The runs below seek the biaxial strain in the (001) plane at which CoSe (NiAs type) has a maximum atomic spin moment of 0.875 μB, within 0.020 μB. All of them were carried out with PBE in Quantum ESPRESSO 7.5. Calculations in this data set can be run only at -1, 0, +1 and +2 %, and no intermediate settings are available.

The initial run is made at 0 % and gives 0.739 μB.

The value is below the target. Since one run alone does not tell in which direction to go, a second one follows at +1 %, giving 0.874 μB.

This meets the target of 0.875 μB within the tolerance, and the search stopped after two runs in total.